We had 12 crystals that contain selenium and wanted one with a density of 5.3 g/cm³, give or take 0.1 g/cm³. Each candidate took its own PBE calculation in the unnamed plane-wave code, one after the other. What we knew going in was the mean atomic mass of each candidate, shown below.

```
candidate         mean atomic mass (u)
Be3TeSe2 (Imm2)                  52.10
BSe (I4/mcm)                     44.89
SnSe2 (rutile)                   92.22
Zn3Se2S (P3m1)                   64.36
MgTlSe (P4/mmm)                 102.55
YbSe2 (fluorite)                110.33
Be2SeO2 (P-3m1)                  25.80
Be2Se (Cmmm)                     32.33
TiPdSe4 (P2/m)                   78.36
Au2PtSe4 (P-6m2)                129.27
TiMoSe4 (P6/mmm)                 76.62
Ge3Se4 (Pm-3m)                   76.25
```

Among crystals that contain selenium, earlier results showed a higher mean atomic mass mostly going with a higher density, and that guided which candidate we picked.

Our first calculation was for Be3TeSe2 and gave a density of 4.5 g/cm³. With the result below the target, we chose Zn3Se2S, which had a higher mean atomic mass at 64.36 u, and got 4.8 g/cm³. A straight line through the last two results put the target at a mean atomic mass of about 84.79 u. Of the crystals left, TiPdSe4 came nearest, with 78.36 u, and it gave 5.3 g/cm³. That result met the target, and we were done after three runs.